The goal is the biaxial strain in its plane at which HfSn2Se6 (single layer) has an electron affinity of 5.60 eV, to within 0.01 eV. Each run uses PBEsol in GPAW. Only -0.75, 0, +0.75 and +1.5 % are open to calculation.

A first calculation at +1.5 % gives 5.64 eV. The result is too high, and the first run sat at the edge of the range. So only one direction is left. Running 0 % gives 5.56 eV. Assuming a straight line through the last two runs, the target falls at about +0.75 %. The nearest setting, +0.75 %, gives 5.60 eV. Close enough to the target of 5.60 eV. The search ends after three runs.